For Si3Sn (P3m1), we search for the share of Sn replaced by Ge that gives a longitudinal speed of sound of 6.126 km/s, with a tolerance of 0.060 km/s. The calculations use MACE-MPA-0 in MACE 0.3.16. The settings we are able to run are 0, 33.3, 66.7 and 100 %, and no others.

We start at 100 % and get 6.934 km/s.

The first run, at the outermost setting, gave a value that is too high. With that, the search can only move in one direction. Next comes 66.7 %, with a result of 6.660 km/s.

Fitting a straight line to the last two points gives about 2 %. The closest setting we can use is 0 %, with a result of 5.653 km/s.

From the last two runs, a linear estimate puts the target at roughly 31 %. We run at 33.3 %, as close as we can get, and obtain 6.128 km/s.

The result lies within the tolerance, which completes the search.